The aim was to find which of 12 crystals that contain silicon had an elastic constant C33 of 270.91 GPa, within 20.00 GPa. The elastic constant C33 was calculated with PET-OMAD-S in UPET 0.3.1 for one candidate at a time.

Previously calculated values of the volume per atom for the candidates were as follows.

| candidate | structure | volume per atom (Å³) |
|---|---|---|
| ZrSi7C8 | P3m1 | 11.03 |
| SiGe2C | P-4m2 | 16.27 |
| Si3Ge9Sn4 | P3m1 | 24.99 |
| Zr3Si3N8 | P31c | 13.46 |
| Zr3Si3P8 | P-6 | 18.70 |
| SiGe3Sn2N8 | R-3m | 10.70 |
| Si3Ge3Sn2 | R3m | 24.37 |
| SiGe2Pb | P-4m2 | 25.93 |
| Si4GeC5 | P3m1 | 10.65 |
| Re2Si | I4/mmm | 13.43 |
| ZnCu2SiSe4 | I-42m | 20.73 |
| Si4Ge7Sn5 | P3m1 | 25.43 |

Earlier work on crystals that contain silicon had shown a general tendency for a larger volume per atom to accompany a lower elastic constant C33, and the search followed this tendency. ZrSi7C8 was calculated first, and its elastic constant C33 was found to be 466.14 GPa. The value lay above the target, so the search moved to a larger volume per atom. For SiGe2C, with 16.27 Å³, the calculation gave 187.46 GPa. A straight line through the last two results put the target at a volume per atom of about 14.70 Å³. Of the candidates left, Zr3Si3N8 came nearest, at 13.46 Å³, and it gave 272.66 GPa. With this result the search was complete, as the crystal met the target.